Using PBEsol in GPAW, we looked for the biaxial strain in the (0001) plane at which the density of Cr4AlSnC2 (P-6m2) equals 6.95 g/cm³ to within 0.02 g/cm³. Because runs can only be done at -2.4, -1.2, 0 and +1.2 %, the question has to be settled at one of these settings.

The first run, at 0 %, gives 6.74 g/cm³. Our current value is too low. Physics points the way here: stretching a crystal usually lowers its density. Following that, we moved to −2.4 % and obtained 6.95 g/cm³. This lies within the tolerance of the target, so the search ends here, after two runs.